## Screening crystals of space group P-3m1 by Young's modulus

The question is which of 11 crystals of space group P-3m1 comes within 10.0 GPa of a Young's modulus of 296.0 GPa. Calculations with MACE-MPA-0 in MACE 0.3.16 check one candidate at a time. Earlier calculations give the mean nearest-neighbour distance of each candidate:

```
candidate    mean nearest-neighbour distance (Å)
LaY2N3                                     2.504
MgZn2P2                                    2.508
ZnAg2SnO4                                  2.095
EuCd2SbAs                                  2.898
SrCd2Sb2                                   3.014
SrCd2Bi2                                   3.088
HfTi2C3                                    2.213
NiPd                                       2.534
Al3Ga4InO12                                1.965
SrCd2As2                                   2.850
Zr2VN3                                     2.207
```

The choice follows a trend seen in earlier results for crystals of space group P-3m1. Those with a larger mean nearest-neighbour distance mostly have a lower Young's modulus. We start with NiPd. Its Young's modulus comes out as 155.2 GPa. Since the value is too low, we choose Zr2VN3, whose mean nearest-neighbour distance is smaller at 2.207 Å. Its result is 291.3 GPa. This crystal meets the target of 296.0 GPa. The search ends after two runs.